Which of 9 zinc-doped crystals that contain oxygen has a change in volume per atom of 2.8 %, within 0.1 %? To answer this, the change in volume per atom was calculated one candidate at a time using r2SCAN+rVV10 in the unnamed plane-wave code.

Earlier calculations provide the distance to the site's neighbours of all the candidates, and these values are collected in the following table.

\begin{tabular}{lrrr}
\hline
candidate & crystal structure & defect & mean distance to neighbours (Å) \\
\hline
GaBO3 & R-3c & Zn-doped, cell of 40 atoms & 1.77 \\
LiO & P6\_3/mmc & Zn-doped, cell of 72 atoms & 2.09 \\
MgAl2O4 & Cmcm & Zn-doped, cell of 70 atoms & 2.02 \\
YAl3B4O12 & R32 & Zn-doped, cell of 40 atoms & 2.02 \\
AlBO3 & R-3c & Zn-doped, cell of 40 atoms & 2.04 \\
MgGa2O4 & Imma & Zn-doped, cell of 56 atoms & 1.95 \\
LiTaO3 & R3c & Zn-doped, cell of 40 atoms & 2.06 \\
NbInO4 & P2/c & Zn-doped, cell of 24 atoms & 2.11 \\
Ba2In2O5 & Ima2 & Zn-doped, cell of 36 atoms & 2.16 \\
\hline
\end{tabular}

Previous results for zinc-doped crystals that contain oxygen reveal a tendency for a larger distance to the site's neighbours to accompany a smaller change in volume per atom, and the candidates were chosen with this in mind.

1. The first candidate is Zn-doped LiTaO3, whose change in volume per atom comes out as 0.5 %.
2. The value is below the target, so the search moves to a candidate with a smaller distance to the site's neighbours. This is Zn-doped MgGa2O4, whose distance to the site's neighbours is 1.95 Å, and it gives 0.5 %.
3. Since the result is too low, I chose a crystal with a smaller distance to the site's neighbours next, namely Zn-doped GaBO3 (1.77 Å), and it gives 2.8 %.

With a result of 2.8 %, Zn-doped GaBO3 meets the target of 2.8 %, and the search was completed in three runs.